## Finding a crystal with a given density among crystals of four elements

Among 8 crystals of four elements, which one has a density close to 4.082 g/cm³? We accept anything within 0.100 g/cm³. Each run is an LDA calculation in CP2K.

For each candidate, the mean atomic mass is already known. Here it is:

| candidate | structure | mean atomic mass (u) |
|---|---|---|
| Zn3CdSeS3 | P3m1 | 60.46 |
| SbAs3Te3Se3 | Pm | 96.62 |
| Na3ScIn2S6 | C2/m | 44.66 |
| AlGa4AsP4 | Cm | 50.47 |
| CuBiAsCl | P3m1 | 95.72 |
| Zn3CdS2O2 | Amm2 | 50.58 |
| MgZnGeS4 | Imma | 41.51 |
| Y3BiSe2O4 | Amm2 | 69.76 |

Earlier results for crystals of four elements show a trend. Those with a higher mean atomic mass mostly have a higher density. We use this to guide the choice.

The first candidate is SbAs3Te3Se3. Its density comes out at 6.313 g/cm³. The value is above the target. Next comes a crystal with a lower mean atomic mass: Zn3CdSeS3, at 60.46 u. Its result is 4.824 g/cm³. Draw a straight line through the last two results. It puts the target at a mean atomic mass of about 42.44 u. Of the crystals left, MgZnGeS4 comes nearest, at 41.51 u. It gives 3.632 g/cm³. The last two results define a straight line. That line reaches the target near a mean atomic mass of 48.66 u. So we take AlGa4AsP4, at 50.47 u, and get 4.141 g/cm³. That result falls inside the tolerance. The search ends here with this crystal, after four runs.